Among 11 crystals of two elements, which one reaches a band gap of 0.602 eV, within 0.090 eV? Candidates are calculated one by one with HSE06 in the unnamed plane-wave code. Structures came from an earlier relaxation with PBE.

For all candidates, the mean atomic mass is known beforehand:

```
candidate    structure  mean atomic mass (u)
GaN        zinc blende                    42
ZnS             P6_3mc                    49
ZnS           wurtzite                    49
ZnS        zinc blende                    49
ZnTe            P6_222                    96
Mg3As2           Pn-3m                    45
AlAs       zinc blende                    51
SnO2            P3_221                    50
BN            wurtzite                    12
RuGe             P2_13                    87
CuBr          wurtzite                    72
```

Earlier results for crystals of two elements show that those with a higher mean atomic mass mostly have a smaller band gap, which helps guide the choice. Starting with Mg3As2, the result is 1.303 eV. That is too high, so a crystal with a higher mean atomic mass comes next: AlAs, whose mean atomic mass is 51 u. It gives 2.146 eV. Against expectation, AlAs lands further from the target, which shows that mean atomic mass isn't the only factor. Since the result is above the target, I picked RuGe, with a higher mean atomic mass of 87 u, and got 0.604 eV. It falls within the tolerance, so the crystal has been found.